### Biaxial strain in the (0001) plane and the mean nearest-neighbour distance of CdSe (wurtzite): locating a target value

We want the mean nearest-neighbour distance of CdSe (wurtzite) to be 2.6970 Å, within 0.0010 Å. The question is which biaxial strain in the (0001) plane gives this. Calculations with PBE in CP2K 2026.2 answer it. Calculations are available only at -2.4, -1.2, 0, +1.2 and +2.4 %.

The first run is at -1.2 %. It gives 2.6726 Å. We have a value that is too low. It is known that stretching a crystal usually moves its atoms apart. This points to 0 % as the next setting. That run gives 2.6870 Å. By a linear estimate, the target is reached at about +0.8 %. We take +1.2 %, the nearest setting. The run gives 2.6970 Å. The result lies within the tolerance. We are done after three runs.